There are 12 crystals of space group R3m to choose from, and the target is a maximum zone-centre phonon frequency without LO shift of 712.1 cm⁻¹, within 20.0 cm⁻¹. Each candidate gets its own LDA calculation in the unnamed code. Each candidate comes with a known mean atomic mass, shown in the following table.

| candidate | mean atomic mass (u) |
|---|---|
| In2GeS | 84 |
| BaSrTi2O6 | 42 |
| Al2InBSb4 | 83 |
| MgSiN2 | 20 |
| MgGeN2 | 31 |
| ZnSnSe2 | 86 |
| Zn2AsBr | 71 |
| Al3InSb4 | 85 |
| Nb3Co7Mo3 | 75 |
| ZrRuSiN | 59 |
| MgSnN2 | 43 |
| GaIn3SbP3 | 79 |

Earlier results for crystals of space group R3m show that those with a higher mean atomic mass mostly have a lower maximum zone-centre phonon frequency without LO shift, which helps guide the choice. The first candidate is GaIn3SbP3, and its maximum zone-centre phonon frequency without LO shift comes out as 316.0 cm⁻¹. To bring the value up, a crystal with a lower mean atomic mass is chosen: MgSnN2, at 43 u. It gives 680.9 cm⁻¹. The last two points suggest, along a straight line, a mean atomic mass near 40 u. Among those left, BaSrTi2O6 is closest at 42 u, and its result is 816.1 cm⁻¹. After three runs, the search ends without a match. Judging by the results so far and the rule that steered the search, the crystal being sought should have a mean atomic mass between 42 u and 43 u, yet none of the untried candidates falls in that range. The nearest result came from MgSnN2, at 680.9 cm⁻¹.